Finding the biaxial strain in the (001) plane at which ZnS (zinc blende) reaches a set volume per atom

At which biaxial strain in the (001) plane does the volume per atom of ZnS (zinc blende) reach 19.78 Å³, within 0.04 Å³? I answer this with PBE calculations in Quantum ESPRESSO 7.5. The available settings are -1.5, 0, +1.5 and +3 %. I cannot run the calculation at any other value.

My first run is at 0 % and gives 20.07 Å³. At this point the result was too high. It is known that stretching a crystal usually gives it more volume, so the next run used −1.5 % and gave 19.81 Å³. That is within the tolerance, so the search stops here.